The target is a minimum direct gap of 4.577 eV ± 0.010 eV for HfO2 (I4_1/amd). The required biaxial strain in the (001) plane is found from LDA runs in Quantum ESPRESSO. Structures were relaxed beforehand with PBEsol. The accessible settings are restricted to -1, -0.5, 0, +0.5 and +1 %.

The run at +0.5 % returns 4.634 eV. This is too high, and one run does not show the direction, so a second run follows at -0.5 %. It gives 4.749 eV.

The last two results, joined by a straight line, meet the target near +1.00 %. At +1 %, the closest available setting, the value is 4.580 eV. This satisfies the tolerance, and the search is complete after three runs.